Using PBEsol in SIESTA, we look for the biaxial strain in the (0001) plane that gives CoNi3 (R-3m) a volume per atom of 10.1 Å³, within 0.1 Å³. Only a discrete set of settings can be examined here, namely -1.5, 0, +1.5 and +3 %.

The search starts at 0 %, where the calculation gives 10.4 Å³.

It helps here to recall that stretching a crystal usually gives it more volume. The value obtained so far is too high, so the next run uses -1.5 %, on the side this indicates, and yields 10.2 Å³. The target of 10.1 Å³ is thus met within the tolerance, and the search ends.